## The maximum zone-centre phonon frequency without LO shift of AlMo (Cmmm) versus the strain along [100] under uniaxial stress, and where it meets the target

Here the goal is a maximum zone-centre phonon frequency without LO shift of 358 cm⁻¹ for AlMo (Cmmm), within 1 cm⁻¹, and the setting to vary is strain along [100] under uniaxial stress. All runs use PBEsol in VASP. Runs were only possible at 0, +1.5, +3 and +4.5 %, so the answer is limited to those points.

At 0 %, the first calculation comes out at 364 cm⁻¹.
With the first run at the end of the range already too high, the search could only move one way. Running +3 % gave 358 cm⁻¹.
With that, the target is met within tolerance and no further runs are needed.